The target was a mean nearest-neighbour distance of 1.905 Å, with a tolerance of 0.040 Å, and the candidates were 12 crystals of two elements. Each run used PW91 in SIESTA 5.4.2 and covered a single candidate.

We already had the mean atomic mass for all candidates, as shown in the table.

```
candidate,structure,mean atomic mass (u)
CaF2,rutile,26
Pt3Pb,Cu3Au type,198
SiC,P6_3mc,20
NbP,WC type,62
Al2Cu,I4/mcm,39
AgAu,P4/mmm,152
TaMo5,P2/m,110
CdTe,zinc blende,120
GaAs,zinc blende,72
MgO,Pm-3n,20
VN,WC type,32
InPd,CsCl type,111
```

Among crystals of two elements, earlier results showed that the mean nearest-neighbour distance was mostly larger where the mean atomic mass was higher. The search followed this trend.

For the first candidate, Al2Cu, the calculation gave 2.543 Å.

Being too high, the result led to the choice of SiC, a crystal with a lower mean atomic mass of 20 u, which yielded 1.904 Å.

The result was within the tolerance of the target, which identified this crystal as the one sought.